Calculations with PET-OMat-S in UPET are used to identify which of 12 crystals of space group Imm2 that contain nitrogen reaches an estimated Vickers hardness of 23.8 GPa, within 0.8 GPa. The candidates are treated one at a time.

Earlier calculations provide the volume per atom of each candidate, as listed below.

| candidate | volume per atom (Å³) |
|---|---|
| B3P2N | 9.662 |
| In7As2P3N2 | 23.857 |
| AlGa2P2N | 17.119 |
| AlGa2In5As2N6 | 17.010 |
| Al5Ga2InAs2N6 | 14.143 |
| Al7As2P3N2 | 17.930 |
| Al3AsPN | 17.446 |
| Al2InAs2N | 20.249 |
| In5AsP3N | 24.565 |
| Al2GaAsN2 | 14.083 |
| Ga2InN3 | 13.076 |
| Si2Ge3SnN8 | 10.161 |

For crystals of space group Imm2 that contain nitrogen, earlier work suggests a general tendency: where the volume per atom is larger, the estimated Vickers hardness is mostly lower. The search makes use of this.

The first calculation, for In7As2P3N2, yields 4.7 GPa. Since the value is too low, the next candidate should have a smaller volume per atom. Ga2InN3, with 13.076 Å³, gives 12.8 GPa. The last result lies below the target, which points to a crystal with a smaller volume per atom. B3P2N, at 9.662 Å³, produces 27.6 GPa. The target should lie near a volume per atom of 10.539 Å³, by a straight line through the last two results. Si2Ge3SnN8 has 10.161 Å³, the nearest value left. The calculation gives 24.1 GPa. With this value close to 23.8 GPa, the search has found its crystal after four runs.